At what share of S replaced by Te does the lattice parameter a of ZrS3 (P2_1/m) reach 5.6980 Å, within 0.0700 Å? Calculations with rev-vdW-DF2 in VASP answer this. Calculations can be run at 0, 33.3, 66.7, 83.3 and 100 % and at no other settings.

First run: 5.4840 Å at 66.7 %. This is too low. One run does not show which way to go, so a second run is made at 100 %. It gives 5.9211 Å. The last two points, joined by a straight line, meet the target at about 83 %. The closest setting on offer is 83.3 %. There the value is 5.8206 Å. The search ends without a match. The target of 5.6980 Å falls between the results for the neighbouring settings 66.7 % and 83.3 %. Neither result is within the tolerance. The best is 83.3 %, with 5.8206 Å. A straight line between them would reach the target at about 77 %.